The linear thermal expansion coefficient at 300 K of GaCuO2 (R-3m) is calculated at several values of pressure with PET-OMAD-S in UPET, until it reaches 5.20 ×10⁻⁶/K to within 0.20 ×10⁻⁶/K. The settings open to calculation are limited to 0, 5, 10, 15 and 20 GPa.

At 0 GPa, the first calculation gives 7.29 ×10⁻⁶/K. A value above the target from the first run, taken at an end of the range, leaves only one direction open. Next in that direction is 10 GPa, with a result of 5.08 ×10⁻⁶/K. This lies within the tolerance, so the search ends here.